**Searching crystals that contain fluorine for a given minimum direct gap**

There are 8 crystals that contain fluorine to choose from. We look for one with a minimum direct gap of 1.392 eV, within 0.200 eV, calculating one candidate at a time with PBEsol in VASP.

For each candidate, the mean atomic mass is known in advance, as listed below.

```
candidate                  mean atomic mass (u)
NbSe2F (P2_12_12_1)                       67.46
Li2ClF (P4/mmm)                           17.08
BaAuSF (P4/nmm)                           96.34
Y2Cl3F3 (P-6m2)                           42.64
Cs3AlF6 (Fm-3m)                           53.97
BaAlBO3F2 (P-62c)                         32.64
Li4NF (I4_1/a)                            10.13
CsSnF3 (cubic perovskite)                 61.72
```

Among crystals that contain fluorine, a higher mean atomic mass has in earlier results mostly gone together with a smaller minimum direct gap. The search draws on this tendency. The first candidate is BaAuSF. Its minimum direct gap comes out as 0.506 eV. Since the value is too low, the next candidate should have a lower mean atomic mass. For NbSe2F (67.46 u), the result is 0.527 eV. The value lies below the target. A lower mean atomic mass is called for, and Cs3AlF6, at 53.97 u, gives 6.484 eV. The straight line through the previous two results points to a mean atomic mass of about 65.50 u. The nearest candidate left is CsSnF3, whose mean atomic mass is 61.72 u. The result is 1.339 eV. The result falls within the tolerance around the target. This crystal is therefore the one looked for, found after four runs.